## Target density of BaSrNb2O6 (P4/mmm) reached through the biaxial strain in the (001) plane

Calculations with MACE-MPA-0 in MACE are used to find the biaxial strain in the (001) plane at which BaSrNb2O6 (P4/mmm) has a density of 6.10 g/cm³, to within 0.01 g/cm³. Calculations are available for -2.25, -1.5, -0.75 and 0 % only.

The first calculation, at 0 %, results in 6.04 g/cm³. The result is too low, and stretching a crystal usually lowers its density. The next setting is therefore -0.75 %, for which 6.11 g/cm³ is obtained. The target is thus met within the tolerance after two runs.